**Finding a crystal with a given band gap among sheets that contain selenium**

Among 8 sheets that contain selenium, I searched for one whose band gap is 0.754 eV to within 0.010 eV. Each candidate was calculated separately with optB88-vdW in VASP 6.6.1.

Earlier calculations provide the mean nearest-neighbour distance for all candidates. I list them here.

| candidate | form | mean nearest-neighbour distance (Å) |
|---|---|---|
| SnSe2 | 2 layers | 2.7529 |
| Sb2Te2Se | single layer | 2.9838 |
| HfSeS | 3 layers | 2.5960 |
| Sc2Te2Se | single layer | 2.7952 |
| TaBiSe4 | single layer | 2.6443 |
| WTeSe | turned 180°, Te over a hollow | 2.6290 |
| SiSeS | single layer | 2.3964 |
| Bi2Te2Se | single layer | 3.0461 |

For sheets that contain selenium, earlier results show that a larger mean nearest-neighbour distance mostly goes with a larger band gap, and I choose the next candidate on that basis.

I began with HfSeS, whose band gap I calculated as 0.725 eV.

The result is below the target. Next came WTeSe, with a larger mean nearest-neighbour distance of 2.6290 Å, which gave 0.759 eV.

This crystal is the one I was looking for.